### Reaching a wanted volume per atom in BaCu2S2 (I4/mmm) by adjusting the strain along [110] under uniaxial stress

Our aim is to find the strain along [110] under uniaxial stress at which BaCu2S2 (I4/mmm) has a volume per atom of 18.916 Å³, within 0.010 Å³. To this end we carry out a series of PET-MAD-S 1.6 calculations in UPET 0.3.1. In answering this, we are restricted to the settings at which a run can be made, namely -1.5, -0.75, 0, +0.75 and +1.5 %.

We begin at 0 %, where the calculation yields 19.009 Å³. So far the result is too high. Physics tells us that stretching a crystal usually gives it more volume, and following that hint we move to −0.75 %, where the value comes out at 18.965 Å³. The straight line through the two most recent runs crosses the target at about −1.59 %. Taking the closest available setting, −1.5 %, we find 18.921 Å³. Since this is within the tolerance of the target, the search ends at this point.

It is helpful to see the whole sequence at once, so the table below gives each run described above in the order in which it was carried out.

```
strain (%)	volume per atom (Å³)
0	19.009
-0.75	18.965
-1.5	18.921
```